Locating a prescribed band gap among crystals of space group I-42m

Task: among 14 crystals of space group I-42m, find one with a band gap of 1.0 eV (tolerance 0.1 eV). Method: TPSS, in VASP 6.6.1, one candidate per run. Structural relaxation was done separately, with r2SCAN.

The mean atomic mass of each candidate is already known:

| candidate | mean atomic mass (u) |
|---|---|
| CdAu2SnS4 | 94.16 |
| ZnGa2SiN4 | 36.12 |
| MgAg2SnS4 | 60.87 |
| SrCaTi2O6 | 31.94 |
| MgAg2SnTe4 | 108.64 |
| HfZnGa2N4 | 54.92 |
| ZnGa2GeN4 | 41.69 |
| Cu3SbS4 | 55.08 |
| ZnIn2Se4 | 87.27 |
| In4GeSb2Se | 106.80 |
| In2CdS4 | 67.18 |
| ZnGa2SnN4 | 47.45 |
| KLaZr2O6 | 45.64 |
| KLaSn2O6 | 51.14 |

Among crystals of space group I-42m, a higher mean atomic mass has mostly gone with a smaller band gap in earlier results. The choice of candidate follows this trend.

Starting with ZnGa2SiN4, the band gap comes out as 2.5 eV.

The result exceeds the target. Next: In2CdS4, whose mean atomic mass is higher (67.18 u). Result: 1.6 eV.

A straight line through the last two results puts the target at a mean atomic mass of about 87.89 u. Nearest among those left: ZnIn2Se4 (87.27 u), which gives 1.0 eV.

This meets the target of 1.0 eV, so the search ends with this crystal.